### Locating the biaxial strain in the (001) plane at which GaAs (zinc blende) reaches a target Poisson's ratio

Target: a Poisson's ratio of 0.2649 for GaAs (zinc blende), within 0.0030. Variable: biaxial strain in the (001) plane. Method: PBEsol in Quantum ESPRESSO 7.5. The available settings are limited to -4.5, -3, -1.5 and 0 %.

The first run, at 0 %, gives 0.2447.

The first run used the setting at one end of the range, and its value came out too low. That leaves only the settings on one side, so -1.5 % is tried next. It gives 0.2578.

By a linear estimate the target lies at about -2.3 %. The next run is at the nearest available setting, -3 %: 0.2731.

The search ends without a match. Settings -3 % and -1.5 % are adjacent and bracket the target of 0.2649. Neither result is within tolerance. Closest: -1.5 %, with 0.2578. A straight line between them gives about -2.2 %.

The table gives every run in chronological order.

```json
[
  {"strain (%)": 0, "Poisson's ratio": 0.2447},
  {"strain (%)": -1.5, "Poisson's ratio": 0.2578},
  {"strain (%)": -3, "Poisson's ratio": 0.2731}
]
```